# Which of the crystals of space group Cm has the wanted minimum direct gap

We look for a minimum direct gap of 2.66 eV, within 0.10 eV, among 12 crystals of space group Cm. Each candidate gets its own PBE calculation in VASP. The volume per atom of every candidate has been calculated before. These values appear in the table.

| candidate | volume per atom (Å³) |
|---|---|
| ScBiO3 | 14.5 |
| Al5GaN6 | 10.8 |
| Mg2Cd3Te4S | 33.0 |
| AlGa4N5 | 11.5 |
| Al2Ga4As3P3 | 22.2 |
| Al2Ga5InN8 | 12.0 |
| CaZn5O6 | 13.2 |
| ScAl2N3 | 11.8 |
| Al5GaSbP5 | 22.2 |
| Ti3N2O3 | 11.6 |
| Al8GaInSb10 | 30.8 |
| Zn4TeS3 | 22.4 |

The choice is guided by earlier results. For crystals of space group Cm, a larger volume per atom mostly means a smaller minimum direct gap.

First comes Mg2Cd3Te4S. The calculated minimum direct gap is 1.12 eV. Since the result is too low, the next choice is Al2Ga4As3P3, with a smaller volume per atom of 22.2 Å³. The calculation gives 0.98 eV. Contrary to the rule of thumb, Al2Ga4As3P3 moved the result away from the target. The volume per atom does not account for everything. More candidates follow. Since the result is too low, the next choice is Al5GaN6, with a smaller volume per atom of 10.8 Å³. The calculation gives 3.57 eV. The last two results, joined by a straight line, suggest a volume per atom of about 14.8 Å³. Next is ScBiO3, whose volume per atom of 14.5 Å³ comes nearest. It gives 2.72 eV. Its result lies within the tolerance of the target value, 2.66 eV. This crystal is the one sought.